At which shear strain between [110] and [001] does the minimum direct gap of SiO2 (P4_12_12) reach 6.71 eV, within 0.01 eV? This question is answered by calculations with LDA in CP2K. Before the present calculations, all structures were relaxed with PBEsol. Only the settings 0, +1.12, +2.25 and +3.38 % can be used in the calculations.

The run at 0 % serves as a starting point and gives 6.81 eV.

An initial value above the target, obtained at the limit of the range, left settings on only one side to try. Next was +2.25 %: 6.76 eV.

The last step went in the right direction but not far enough, so the next run is made further on, at +3.38 %. It gives 6.71 eV.

This agrees with the target of 6.71 eV within the tolerance, which concludes the search after three runs.